Calculations with r2SCAN in GPAW 26.7.0 locate the biaxial strain in the (010) plane that brings the minimum direct gap of HfGeO4 (Cmmm) to 2.565 eV, within 0.020 eV. The calculations use structures relaxed earlier with PBEsol. The computed data cover only the settings -2.4, -1.6, -0.8 and 0 %.

Run one, at 0 %, gives 2.215 eV.

The next run uses -0.8 % and gives 2.338 eV. It lies on the only remaining side, because the first run, at an extreme setting, was too low.

A straight line through the last two runs reaches the target at about -2.28 %, and the nearest available setting, -2.4 %, gives 2.554 eV.

The target of 2.565 eV is thus met within the tolerance.